Searching crystals of space group Imm2 that contain arsenic for a target minimum direct gap

This search looks for a minimum direct gap of 1.471 eV, within 0.040 eV, among 9 crystals of space group Imm2 that contain arsenic, calculating one candidate at a time with TPSS in VASP. The geometries used here were relaxed with PBEsol in an earlier step. The candidates and their known mean atomic masses:

<table>
<tr><th>candidate</th><th>mean atomic mass (u)</th></tr>
<tr><td>Al2GaSb2As</td><td>73.7</td></tr>
<tr><td>Al3SbAsP</td><td>51.4</td></tr>
<tr><td>GaIn2AsP2</td><td>72.7</td></tr>
<tr><td>Al3SbAs2</td><td>58.8</td></tr>
<tr><td>Al3AsP2</td><td>36.3</td></tr>
<tr><td>Al3BiAsP</td><td>66.0</td></tr>
<tr><td>GaB2Sb2As</td><td>68.3</td></tr>
<tr><td>Al2GaAsP2</td><td>43.4</td></tr>
<tr><td>B3SbAsP</td><td>43.3</td></tr>
</table>

Among crystals of space group Imm2 that contain arsenic, earlier results link a higher mean atomic mass to a smaller minimum direct gap in most cases. The search uses this.

The first run, on Al3BiAsP, yields 0.828 eV. Below the target. Next is Al2GaAsP2, whose mean atomic mass is lower at 43.4 u, giving 1.588 eV. Above the target. Next is Al3SbAsP, whose mean atomic mass is higher at 51.4 u, giving 1.306 eV. After three runs, the search stops without a result. The results and the search rule place the wanted mean atomic mass between 43.4 u and 51.4 u. None of the untried candidates lies in this interval. The nearest value came from Al2GaAsP2: 1.588 eV.